The biaxial strain in the (0001) plane at which HfWN2 (P-6m2) attains a prescribed density

This search seeks the biaxial strain in the (0001) plane for which the density of HfWN2 (P-6m2) equals 14.62 g/cm³ within 0.03 g/cm³. All runs are optB88-vdW calculations in CP2K 2026.2. Only the settings 0, +1.5, +3 and +4.5 % are available for calculation.

Run 1 is at +4.5 % and gives 14.21 g/cm³. The last result was too low. The relevant physical fact is that stretching a crystal usually lowers its density. Accordingly, +3 % was chosen next. This run gave 14.43 g/cm³. A linear estimate gives about +1.7 %. The nearest setting that can be used is +1.5 %. It gives 14.62 g/cm³. The deviation from 14.62 g/cm³ is within the tolerance. In total, the search took three runs.